**Al3SbAsP (P3m1) and the biaxial strain in the (0001) plane needed for a target volume per atom**

We look for the biaxial strain in the (0001) plane that brings the volume per atom of Al3SbAsP (P3m1) to 24.214 Å³, within 0.090 Å³, using LAK calculations in VASP. Each candidate setting must come from this list: -4.5, -3, -1.5 and 0 %.

We start at 0 % and obtain 24.810 Å³. So far the result is too high, and physics points the way: stretching a crystal usually gives it more volume. The search therefore tries -1.5 % and obtains 24.232 Å³. The value falls inside the tolerance around the target, which ends the search after two runs.